### Finding the pressure at which TiPbSO2 (P4mm) reaches a target band gap

We look for the pressure at which TiPbSO2 (P4mm) has a band gap of 1.213 eV. A difference of 0.070 eV is allowed. The runs use HSE06 in VASP. Before these calculations, all structures had been relaxed with PBE. The choice is limited to 0, 5, 10 and 20 GPa. A run at a setting in between is not possible.

The first run, at 20 GPa, gives 0.554 eV. The first run used the setting at one end of the range, and its result was too low. Only settings on one side remain. The next run uses 5 GPa and gives 1.582 eV. By a straight line through the last two runs, the target lies near 10.4 GPa. The nearest setting is 10 GPa. It yields 1.181 eV. This is close enough to 1.213 eV. The search ends after three runs.